The task is to find, among 16 crystals that contain sulfur, one whose minimum direct gap is 1.35 eV within 0.08 eV. Candidates are calculated one by one with optB88-vdW, using CP2K 2026.2. The structures used here are those obtained from a preceding relaxation with PBEsol. The table below lists the mean atomic mass of each candidate, which is already known.

```json
[
  {"candidate": "TiCu4S4", "structure": "I-42m", "mean atomic mass (u)": 47.8},
  {"candidate": "Li6HS2Cl", "structure": "C2", "mean atomic mass (u)": 14.2},
  {"candidate": "BaHfS3", "structure": "I4/mcm", "mean atomic mass (u)": 82.4},
  {"candidate": "ZnCd4Se3S2", "structure": "Imm2", "mean atomic mass (u)": 81.6},
  {"candidate": "In2S3", "structure": "R-3c", "mean atomic mass (u)": 65.2},
  {"candidate": "ZrZnCu2S4", "structure": "I-42m", "mean atomic mass (u)": 51.5},
  {"candidate": "BaHfS3", "structure": "P4mm", "mean atomic mass (u)": 82.4},
  {"candidate": "Li4TiS4", "structure": "I-42m", "mean atomic mass (u)": 22.7},
  {"candidate": "TiSO5", "structure": "Pnma", "mean atomic mass (u)": 22.8},
  {"candidate": "Sn4SeS7", "structure": "R3m", "mean atomic mass (u)": 64.9},
  {"candidate": "BiSbS3", "structure": "C2", "mean atomic mass (u)": 85.4},
  {"candidate": "Zn5SeS4", "structure": "R3m", "mean atomic mass (u)": 53.4},
  {"candidate": "CdZnS2", "structure": "P3m1", "mean atomic mass (u)": 60.5},
  {"candidate": "Mg2Zn3Se2S3", "structure": "R3m", "mean atomic mass (u)": 49.9},
  {"candidate": "ZnS", "structure": "R3m", "mean atomic mass (u)": 48.7},
  {"candidate": "TiZnCu2S4", "structure": "I-42m", "mean atomic mass (u)": 46.1}
]
```

In the search that follows, one guide is the trend seen earlier for crystals that contain sulfur: where the mean atomic mass is higher, the minimum direct gap is mostly smaller.

We begin with Zn5SeS4, which gives 1.58 eV. With the last value too high, CdZnS2 is taken next, as its mean atomic mass (60.5 u) is higher. The calculation yields 1.32 eV. The crystal sought is therefore this one, found within the tolerance of the target after two runs.